**Searching crystals of space group R3c for a chosen minimum direct gap**

We search 11 crystals of space group R3c for one with a minimum direct gap of 1.6 eV, within 0.2 eV. One candidate at a time is calculated with PBE in CP2K.

The table below lists the formation energy for each candidate. These values come from earlier calculations.

```
candidate	formation energy (eV/atom)
TiZnO3	-2.3511
ScInO3	-2.5000
ZrZnO3	-2.5409
HfZnO3	-2.6747
YScO3	-3.5403
YAlSe3	-1.2792
TiVO3	-2.6451
LiSbS3	-0.3190
AlBiSe3	-0.4949
MgZrO3	-3.0821
LiTaS3	-0.9898
```

To decide which candidate to try, we use what is known about crystals of space group R3c. Earlier results show that those with a higher formation energy mostly have a smaller minimum direct gap.

The first candidate is HfZnO3. Its minimum direct gap comes out as 3.4 eV. To lower the result, we choose a higher formation energy. The candidate YAlSe3 (-1.2792 eV/atom) gives 1.5 eV. This result is within the tolerance, so this is the crystal being sought.